We want the strain along [110] under uniaxial stress that brings the uniaxial stress of BN (zinc blende) to 8.8 GPa, with a tolerance of 2.0 GPa. To find it, we run calculations with PBE in CP2K 2026.2 at several settings. Only the settings -2.4, -1.2, +1.2 and +2.4 % are open to us, so we work with these.

At -2.4 %, the first calculation gives -22.8 GPa.

The current value is too low, and more stretching needs more tensile stress. Both together point to +1.2 % as the next setting. Running it gives 10.2 GPa.

We are within the tolerance now, and the search stops.

To hit 8.8 GPa exactly, interpolation between the runs suggests a setting of about +1.05 %.